Which of 12 sheets that contain selenium has an interlayer binding energy of 0.301 J/m², within 0.010 J/m²? Candidates are calculated one by one with SevenNet-l3i5+D3(BJ) in SevenNet.

The layer spacing of every candidate is known from earlier calculations and listed below.

| candidate | form | layer spacing (Å) |
|---|---|---|
| MoSeS | parallel, S over a hollow | 6.10 |
| HfSe2 | turned 180°, Se over a deeper Se | 6.22 |
| Bi2Se3 | turned 180°, Se over Se | 10.67 |
| Bi2TeSe2 | turned 180°, Se over Se | 10.96 |
| BiSbTe2Se | turned 180°, Te over Sb | 10.15 |
| BiSbSe3 | turned 180°, Se over Se | 10.62 |
| MoSe2 | parallel, Se over Se | 6.70 |
| Al2SeS | parallel, Se over S | 8.53 |
| MoTeSe | turned 180°, Se over Mo | 6.67 |
| Sb2TeSe2 | parallel, Se over Te | 10.80 |
| Ga2SeS | parallel, Se over Ga | 7.85 |
| Sb2Te2Se | parallel, Te over Sb | 10.28 |

Among sheets that contain selenium, those with a larger layer spacing mostly have a lower interlayer binding energy, according to earlier results. The choice follows that.

1. The first candidate is MoSeS. Its interlayer binding energy comes out as 0.516 J/m².
2. The last result is above the target, so the search moves to a larger layer spacing. Al2SeS, with 8.53 Å, gives 0.146 J/m².
3. The last two points suggest, on a straight line, a layer spacing of about 7.51 Å. With 7.85 Å, Ga2SeS is the closest remaining choice, giving 0.296 J/m².

With this result, the crystal sought is identified.